Finding the pressure for a target maximum zone-centre phonon frequency without LO shift in CaLiAlAg (F-43m)

The question is at which pressure the maximum zone-centre phonon frequency without LO shift of CaLiAlAg (F-43m) reaches 341.7 cm⁻¹, within 3.0 cm⁻¹. Calculations with PBEsol in VASP 6.6.1 answer it. The only settings that can be computed are 0, 2.5, 5, 7.5 and 10 GPa.

The search starts at 0 GPa. The result is 313.4 cm⁻¹. The first run was made at a setting at one end of the range, and its value was too low, so only settings on one side remain. The next run therefore uses 5 GPa, which gives 342.7 cm⁻¹. The result lies within the tolerance. The search took two runs in total. By interpolation, the setting for exactly 341.7 cm⁻¹ is about 4.83 GPa.